Target: an in-plane stress of −2.59 GPa for Ba2Mn2BiSb3 (Immm), within 0.20 GPa, reached by adjusting the biaxial strain in the (001) plane. Method: PBE, in VASP. The possible settings for a run are limited to -3, -1.5, +1.5 and +3 %, so the answer has to be found among these values.

The first run, at −1.5 %, gives −1.20 GPa.

So far the result is too high. It is known that more stretching needs more tensile stress. The search therefore continues with −3 %, and the calculation returns −2.58 GPa.

With this the target of −2.59 GPa is met within the tolerance, and the search is complete.